Task: among 8 crystals that contain tantalum, find one with a minimum direct gap of 3.547 eV, within 0.060 eV. The minimum direct gap is calculated one candidate at a time with rSCAN in GPAW.

For each candidate, earlier calculations have already given the mean nearest-neighbour distance:

```
candidate              mean nearest-neighbour distance (Å)
TaIrGe (half-Heusler)                                2.589
LuTaO4 (P-4m2)                                       2.071
TaCu3Se4 (P-43m)                                     2.445
ScTaO4 (P-4m2)                                       2.008
LaTaO4 (P-4m2)                                       2.159
TaAlO4 (P-4m2)                                       1.902
TaCu3S4 (P-43m)                                      2.325
TaCu3Te4 (P-43m)                                     2.608
```

Earlier results for crystals that contain tantalum show that a larger mean nearest-neighbour distance mostly goes with a smaller minimum direct gap. This guides the choice.

A first run on TaCu3S4 returns a minimum direct gap of 2.531 eV.

To bring the value up, the next candidate has a smaller mean nearest-neighbour distance: TaAlO4 (1.902 Å). It returns 3.513 eV.

Done in two runs: this crystal is the one that was looked for.